### Screening crystals that contain bismuth by effective electron mass

For 11 crystals that contain bismuth, r2SCAN calculations in VASP determine the effective electron mass one crystal at a time until one matches 0.45 mₑ within 0.03 mₑ.

Earlier calculations give the band gap of each candidate, listed below.

| candidate | band gap (eV) |
|---|---|
| YAl2BiO6 (P-3m1) | 2.3 |
| GaBiO3 (I4/mcm) | 1.8 |
| LiSn2BiO6 (R3) | 2.6 |
| KHf2BiO6 (I-42m) | 2.8 |
| NaBiO2 (I4_1/amd) | 1.2 |
| AlCoBi2O6 (R3) | 1.5 |
| Al2GaBiAs2 (I-4m2) | 0.7 |
| NaBiO3 (C2/m) | 1.6 |
| K3Bi (Fm-3m) | 0.7 |
| CaAlBiO (P6_3mc) | 1.2 |
| GaCu2BiO4 (P-3m1) | 1.0 |

Earlier results for crystals that contain bismuth show that those with a larger band gap mostly have a larger effective electron mass. This guides the choice among the candidates. The search begins with NaBiO2, which gives 0.28 mₑ. To raise the value, the next candidate is NaBiO3, with a larger band gap of 1.6 eV. It gives 0.39 mₑ. The last two results, joined by a straight line, point to a band gap of about 1.8 eV. Of the candidates left, GaBiO3 lies closest with 1.8 eV. It gives 0.26 mₑ. The rule of thumb fails for GaBiO3, whose result moves away from the target. Other factors besides the band gap matter. Since the value is too low, we move to a larger band gap and calculate LiSn2BiO6 (2.6 eV), which yields 0.77 mₑ. A linear estimate from the last two results places the target near a band gap of 2.1 eV. The closest remaining candidate is YAl2BiO6, at 2.3 eV, which yields 0.46 mₑ. That matches the target of 0.45 mₑ within the tolerance, and the search ends after five runs.